I looked for a crystal among 13 crystals of space group P4/mmm with a formation energy of -1.47 eV/atom, give or take 0.07 eV/atom. Each candidate was calculated in turn with WC in Quantum ESPRESSO. The mean nearest-neighbour distance of each candidate is already known from earlier calculations, and I list it in the table below.

```
candidate   mean nearest-neighbour distance (Å)
HfGeO4                                     2.12
HfTiCN                                     2.20
AlInAu6                                    2.85
HfTaC2                                     2.26
TaNbC2                                     2.23
NaSbS2                                     2.69
NaLiCl2                                    2.70
ZrTiC2                                     2.25
MgZnSe2                                    2.68
RbLaHf2O6                                  2.21
VRuSi2                                     2.54
TiNbAl2Ru4                                 2.63
NbMoSi4                                    2.63
```

The choice follows a trend seen earlier among crystals of space group P4/mmm, where a larger mean nearest-neighbour distance mostly goes with a higher formation energy.

The search starts at VRuSi2, whose formation energy is -0.45 eV/atom. Above the target, so I went to a smaller mean nearest-neighbour distance. ZrTiC2 (2.25 Å) gives -0.85 eV/atom. That is too high, so next is a crystal with a smaller mean nearest-neighbour distance: HfTiCN, with 2.20 Å. It gives -1.48 eV/atom. That is close enough to -1.47 eV/atom, so the search ends with this crystal.